Searching crystals that contain germanium for a crystal with the volume per atom I need

Out of 13 crystals that contain germanium, which one has a volume per atom of 26.990 Å³ within 0.400 Å³? Candidates are calculated one at a time with WC in SIESTA 5.4.2 to answer this.

For all candidates the mean atomic mass is known in advance, as shown in the following table.

```
candidate     structure  mean atomic mass (u)
ZrHfCo4SiGe3       Amm2                 75.14
GeO2              Fd-3m                 34.88
ZrTiSiGe           Pmmm                 59.95
HgGeH6            Fm-3m                 34.91
NiMoGe4            R-3m                 74.19
Hf2SiGeO8           I-4                 48.81
Mg2GeSnO6          C2/m                 33.59
ZrHfCo4Si3Ge       Amm2                 66.23
GeSn3O8            Immm                 46.40
Si2Ge2SnC          Imm2                 55.36
GeC2O6             C222                 21.41
SiGe4Sn3             Cm                 84.34
Mg2GeSn5O8           Pm                 52.67
```

For crystals that contain germanium, earlier results show that the volume per atom is mostly larger where the mean atomic mass is higher, so the search follows that trend. First up is ZrHfCo4SiGe3, with a result of 14.043 Å³. As the result lies below the target, the search continues with SiGe4Sn3, where the mean atomic mass is higher at 84.34 u, and obtains 27.251 Å³. This crystal fits the requirement, so no further candidates need to be checked.